### Determination of the biaxial strain in the (001) plane at which Si4SnC5 (I-4m2) attains a given volume per atom

At what biaxial strain in the (001) plane does the volume per atom of Si4SnC5 (I-4m2) come to 11.409 Å³? A result within 0.020 Å³ is accepted, and each run is made with PBE in Quantum ESPRESSO. The settings at which a calculation may be performed are restricted to -1.5, -0.75, 0, +0.75 and +1.5 %.

The search is begun at +1.5 %, where 11.754 Å³ is found. The next setting is fixed by the observation that stretching a crystal usually gives it more volume. As the present value is too high, the run is made at +0.75 %. It gives 11.645 Å³. If the last two points are joined by a straight line, the target is met at roughly -0.87 %. At -0.75 %, the nearest setting that can be used, the result is 11.423 Å³. This value is accepted, as it lies within the tolerance of the target.

The runs are collected in the following table, in the order in which they were made.

```
strain (%)  volume per atom (Å³)
1.5                       11.754
0.75                      11.645
-0.75                     11.423
```